Among 17 crystals that contain cadmium, we want one with a minimum direct gap of 4.56 eV, accepting a deviation of up to 0.10 eV. The candidates are run one by one with PBE in PySCF. The crystal structures were relaxed beforehand with PBEsol, a different method from the one used for these values. The mean atomic mass is already known for each candidate and is listed in the table below.

```
candidate  structure  mean atomic mass (u)
CdPbSeS          R3m                 107.7
Cd5Se4S          R3m                  91.0
ZnCdTe2         P3m1                 108.2
CdS        rock salt                  72.2
CdPb3S4         R-3m                 107.8
ZnCdTe2        P-4m2                 108.2
CdAs            Pbca                  93.7
CdZnS2          P3m1                  60.5
CaCdF4          Cmmm                  38.1
CdS        NiAs type                  72.2
ZnCdSe2         P3m1                  83.9
CdHgS2           R3m                  94.3
ZnCdF4          Cmmm                  42.3
ZnCdSeS         Pmm2                  72.2
CdZnS2         P-4m2                  60.5
AlCd2AgS4     Pmn2_1                  61.0
CaCdO2        P4/mmm                  46.1
```

Earlier results for crystals that contain cadmium show that those with a higher mean atomic mass mostly have a smaller minimum direct gap. We use this to guide the choice of candidates. A first run for ZnCdF4 yields 3.02 eV. This falls short of the target. A candidate with a lower mean atomic mass is needed, and CaCdF4, with a mean atomic mass of 38.1 u, gives 4.59 eV. That matches the target of 4.56 eV within the tolerance, and the search ends after two runs.